The surface energy of ZnSiN2 (Pna2_1) as a function of the thickness of a film with (100) faces

Which thickness of a film with (100) faces brings the surface energy of ZnSiN2 (Pna2_1) to 1.81 J/m², within 0.01 J/m², was established by successive PBE calculations with GPAW. Only the settings 5.3, 7.9, 10.6 and 13.2 Å can be examined, as the runs are restricted to these values.

The first calculation, at 10.6 Å, gives 1.83 J/m². This is too high, and a single run does not show in which direction to move, so a second calculation is made at 13.2 Å. It gives 1.84 J/m². The previous step went the wrong way, so the setting was moved in the opposite direction, to 7.9 Å, where the value is 1.80 J/m². This is close enough to the target of 1.81 J/m², and the search ended after three runs.

The runs described above are listed in the following table in the order in which they were carried out.

```
thickness (Å)  surface energy (J/m²)
10.6                            1.83
13.2                            1.84
7.9                             1.80
```